### Matching a target net spin moment per atom among crystals of four elements

Among 9 crystals of four elements, one with a net spin moment per atom of 0.29 μB, within 0.04 μB, was sought. Candidates were calculated one after another with WC, using FLEUR MaX-R8.1. All crystals were taken in structures that had already been relaxed with PBEsol.

Earlier calculations had given the density of states near the Fermi level for each candidate, listed in the table below.

```
candidate	structure	DOS within 0.2 eV of the Fermi level (states/eV per atom)
FeCoNiPt	P2/m	0.87
Mn2Cu2AsP	P4mm	0.34
AlCoNiRu	F-43m	1.03
CoNiCuPt	Pmmm	1.34
Sr2MnFeO6	P4/mmm	0.24
MnMoAsP	P3m1	0.59
Cr2WMoN4	Pmm2	0.65
Ba2CoWO6	Fm-3m	0.47
MnCo3Ni3Pt	P-4m2	1.50
```

The search was guided by a trend seen earlier for crystals of four elements: where the density of states near the Fermi level was higher, the net spin moment per atom was mostly larger as well.

The calculation for MnMoAsP, the starting candidate, gave 0.44 μB.

To bring the value down, Ba2CoWO6 was calculated next, its density of states near the Fermi level being 0.47 states/eV per atom and thus lower. The result was 0.30 μB.

The crystal therefore met the requirement, and the search stopped here.